Task: find the biaxial strain in the (010) plane at which the mean nearest-neighbour distance of NiCu4AgSn2 (Pm) reaches 2.6607 Å, within 0.0010 Å. Calculations with MACE-MPA-0 in MACE answer this. At -0.8, 0, +0.8 and +1.6 % a run is possible, and at no other setting.

At +1.6 %, the first result is 2.6698 Å. The value so far is too high. Since stretching a crystal usually moves its atoms apart, the next setting is 0 %. It gives 2.6603 Å.

That is within the tolerance of the target, so the search ends. For exactly 2.6607 Å, interpolation between runs gives about +0.067 %.